# Band gap of ZnCd5Te6 (P3m1) as a function of biaxial strain in the (11-20) plane

This search finds the biaxial strain in the (11-20) plane that brings the band gap of ZnCd5Te6 (P3m1) to 0.54 eV, with a tolerance of 0.01 eV. All runs were done with LDA in GPAW 26.7.0. Only the settings 0, +0.75, +1.5 and +2.25 % can be used here, so any value in between has to be judged from these runs.

The first run, at 0 %, gives 0.61 eV. Starting from an extreme setting, the first result was too high. Settings on that side are exhausted by definition, so we move inward to +1.5 %. The result there is 0.46 eV. From a linear estimate through the last two points, the target should be reached at roughly +0.70 %. Running at the nearest setting, +0.75 %, gives 0.53 eV. This is acceptably close to the target of 0.54 eV, so the search is complete.